**Finding the biaxial strain in the (001) plane that gives Al2O3 (C2/m) a chosen band gap**

The question here is at which biaxial strain in the (001) plane the band gap of Al2O3 (C2/m) reaches 5.39 eV, within 0.02 eV. I answered it with SCAN calculations in VASP. A relaxation with PBEsol was done first. The calculations here use the resulting structures. Results can be computed for -1.6, -0.8, 0, +0.8 and +1.6 %, but not for any other setting.

The first run, at +0.8 %, gives 5.29 eV. This is too low. One result is not enough to tell which way to change the setting. I therefore tried +1.6 %, which gives 5.18 eV.

A linear estimate from the last two runs puts the target near +0.07 %. The closest setting I can use is 0 %. The result there is 5.38 eV. The target of 5.39 eV is met within the tolerance. The search took three runs.